**Screening crystals that contain phosphorus for a given volume per atom**

This section identifies which of 12 crystals that contain phosphorus reaches a volume per atom of 25.0 Å³ to within 0.2 Å³. Each candidate is calculated in turn with PW91 in GPAW 26.7.0. The mean atomic mass, known beforehand for all candidates, is given in the table below.

| candidate | structure | mean atomic mass (u) |
|---|---|---|
| LaP | rock salt | 84.94 |
| Mg2SnP2 | P-4m2 | 45.85 |
| AlGa3P4 | Pmm2 | 45.01 |
| BP | wurtzite | 20.89 |
| Al2SbP | Pmn2_1 | 51.67 |
| YScP2 | P4/mmm | 48.95 |
| AlP | zinc blende | 28.98 |
| Mg3P2 | Pn-3m | 26.97 |
| InP | zinc blende | 72.90 |
| AlGaAsP | I2_12_12_1 | 50.65 |
| Al3As2P | I-4m2 | 43.63 |
| ScGaAsP | P3m1 | 55.14 |

The choice of candidates follows a trend from earlier results for crystals that contain phosphorus: a higher mean atomic mass mostly comes with a larger volume per atom.

For AlP, the first candidate, the volume per atom comes out as 20.9 Å³. Since the result falls short of the target, the next candidate has a higher mean atomic mass. This is YScP2 (48.95 u), which gives 20.8 Å³. Against the rule of thumb, YScP2 leads away from the target, indicating that the mean atomic mass alone does not decide the result. We continue the search. To raise the result, we select ScGaAsP, with a higher mean atomic mass of 55.14 u. Its value is 25.2 Å³. This crystal is therefore the one sought, found after three runs.